# Matching a wanted minimum direct gap among crystals of space group Cm

The question is which of 10 crystals of space group Cm has a minimum direct gap of 0.9 eV, within 0.1 eV. The minimum direct gap is calculated with r2SCAN+rVV10 in VASP 6.6.1, for one candidate at a time. The structures used here come from an earlier relaxation with r2SCAN.

For each candidate, the known mean atomic mass is listed below.

```
candidate   mean atomic mass (u)
Cd3Te2S                      104
Lu2AlGaO6                     54
AlGaIn2As4                    78
Al3Ga4As7                     63
AlGaIn2P4                     56
In8AsP7                       76
YSc2AlN4                      33
Ti2SnPb3O9                    65
AlGaIn2Sb4                   102
Y3Sc4N7                       39
```

For crystals of space group Cm, a higher mean atomic mass mostly goes with a smaller minimum direct gap. The search uses this as a guide. The first calculation is for Cd3Te2S. Its minimum direct gap is 0.7 eV. This falls short of the target. The next crystal, AlGaIn2Sb4, has a lower mean atomic mass of 102 u. Its result is 0.3 eV. The value for AlGaIn2Sb4 does not follow the rule of thumb. It moved away from the target. Other factors besides the mean atomic mass matter. The search continues. Since the value is too low, a lower mean atomic mass is needed. AlGaIn2As4, with 78 u, gives 0.7 eV. By a linear estimate, the target needs a mean atomic mass of about 66 u. Among the remaining crystals, Ti2SnPb3O9 is closest (65 u). It gives 3.0 eV. A linear estimate from the last two results places the target near a mean atomic mass of 77 u. The closest remaining candidate is In8AsP7 (76 u). It gives 0.9 eV. The value is close enough to 0.9 eV. This crystal is therefore the answer.